Searching crystals of space group I-4m2 that contain silicon for a chosen density

Among 11 crystals of space group I-4m2 that contain silicon, we search for one whose density equals 4.853 g/cm³ to within 0.100 g/cm³. Each candidate is calculated in turn with r2SCAN+rVV10 in VASP.

The table below lists the mean atomic mass of each candidate, which is already known.

```
candidate,mean atomic mass (u)
SiGe,50.4
TaCoNiSi2,70.9
GaSi,48.9
LaNbSi2O8,34.7
ZrSiO4,30.6
SiSn,73.4
Ti2SiO2,31.2
Si2CO2,20.0
BaMgSi3,49.2
Si3Ge2C,40.3
LaNbSiGeO8,38.4
```

Within crystals of space group I-4m2 that contain silicon, earlier results link a higher mean atomic mass to a higher density in most cases, which offers a guide for the search. The search starts with Ti2SiO2, whose density is found to be 3.303 g/cm³. Since the value is too low, we move to a crystal with a higher mean atomic mass, namely GaSi at 48.9 u. Its result is 4.871 g/cm³. Since this result falls within the tolerance, this is the crystal that was sought, found after two runs.